## Identification of a crystal of prescribed band gap among crystals with the zinc-blende structure

For 9 crystals with the zinc-blende structure, the band gap is computed one by one with B3LYP using PySCF 2.15.1, until a value of 3.3 eV within 0.1 eV is found. All crystal structures had first been relaxed with r2SCAN before the values were calculated. The mean atomic mass of each candidate is already known and is listed below.

```
candidate  mean atomic mass (u)
GaAs                       72.3
BAs                        42.9
AlSb                       74.4
AlP                        29.0
GaN                        41.9
AlAs                       51.0
SiGe                       50.4
HgS                       116.3
SiSn                       73.4
```

In earlier results for crystals with the zinc-blende structure, the mean atomic mass and the band gap mostly change in opposite directions: a higher mean atomic mass is accompanied by a smaller band gap. The choice of candidates follows this trend.

The first candidate is SiSn, and its band gap comes out as 1.7 eV. As the value lies below the target, GaN is selected, having a lower mean atomic mass of 41.9 u. It gives 3.3 eV. The target, 3.3 eV, is met by this crystal, which is therefore the one sought.